## Selecting one of the crystals of space group P6_3/mmc by its volume per atom

The question is which of 9 crystals of space group P6_3/mmc reaches a volume per atom of 19.59 Å³ to within 0.30 Å³. Candidates are calculated one after another with SevenNet-l3i5 in SevenNet.

Below is the known mean atomic mass of every candidate.

```
candidate	mean atomic mass (u)
Fe2Mo	69.21
Hf3Al3C5	61.50
InCu2	80.64
GaN	41.87
EuCuP	82.16
InAg2	110.19
Nb2PC	57.20
InAu2	169.59
V2AlC	35.22
```

For crystals of space group P6_3/mmc, previous results show that the volume per atom is mostly larger where the mean atomic mass is higher. The next candidate is chosen with this in mind.

The first candidate is Fe2Mo, and its volume per atom comes out at 12.20 Å³.

Too low. Moving to a higher mean atomic mass, the search takes InAu2, whose mean atomic mass is 169.59 u, and obtains 19.67 Å³.

The crystal sought has thus been found, and the search is complete.